We searched among 9 crystals with the Heusler structure for one with a density of 7.281 g/cm³, within 0.200 g/cm³, calculating the density of one candidate at a time with r2SCAN in VASP. The table below listed the candidates with their mean atomic mass, which was known before the search began.

\begin{tabular}{lr}
\hline
candidate & mean atomic mass (u) \\
\hline
LuMgZn2 & 82.5 \\
Li2AgSn & 60.1 \\
RuWGe2 & 107.5 \\
NbCo2Ir & 100.7 \\
CuPd2Sn & 98.8 \\
TiGaAu2 & 127.9 \\
LiGa2Ni & 51.3 \\
MgAlRh2 & 64.3 \\
InCuPd2 & 97.8 \\
\hline
\end{tabular}

Earlier data on crystals with the Heusler structure showed a higher mean atomic mass mostly paired with a higher density. The next candidate was chosen with this in mind. A first run was made for Li2AgSn, giving 5.847 g/cm³. Since the value was below the target, the search moved to a higher mean atomic mass with LuMgZn2, at 82.5 u, which gave 7.397 g/cm³. This crystal met the target within the tolerance, and the search ended after two runs.